The aim is to find, among 8 crystals that contain platinum, a crystal whose density is 15.71 g/cm³ to within 0.20 g/cm³. Each candidate is calculated in turn with revPBE using VASP.

The mean atomic mass, known beforehand for all candidates, is given in the table below.

| candidate | mean atomic mass (u) |
|---|---|
| AlPt (CsCl type) | 111.0 |
| Pt2Si3 (P6_3/mmc) | 94.9 |
| Ni3Pt (Fm-3m) | 92.8 |
| ScPt (CsCl type) | 120.0 |
| AuPt3 (Cu3Au type) | 195.6 |
| PtMoSi (half-Heusler) | 106.4 |
| Pt2Si (I4/mmm) | 139.4 |
| Pt2Ge (P6_3/mmc) | 154.3 |

Since earlier results for crystals that contain platinum show that a higher mean atomic mass mostly comes with a higher density, that relation is used to decide which candidate to try. PtMoSi was calculated first and gives a density of 10.12 g/cm³. As the result lies below the target, the search continues with Pt2Ge, where the mean atomic mass is higher at 154.3 u, and obtains 15.78 g/cm³. That matches the target of 15.71 g/cm³, and the search ends after two runs.